Determination of the pressure that yields a prescribed density in Al6CoCu4Ir (P2/m)

Calculations with CHGNet 0.3.0 in the chgnet package are used to find the pressure for which Al6CoCu4Ir (P2/m) attains a density of 6.845 g/cm³, to within 0.030 g/cm³. The settings considered here are restricted to 0, 4, 8 and 12 GPa.

At 0 GPa, a value of 6.624 g/cm³ is obtained. It is known that pressure raises the density. With the current value too low, the calculation was therefore repeated at 4 GPa, which yielded 6.861 g/cm³. The result is therefore sufficiently close to the target of 6.845 g/cm³, and no further runs were needed.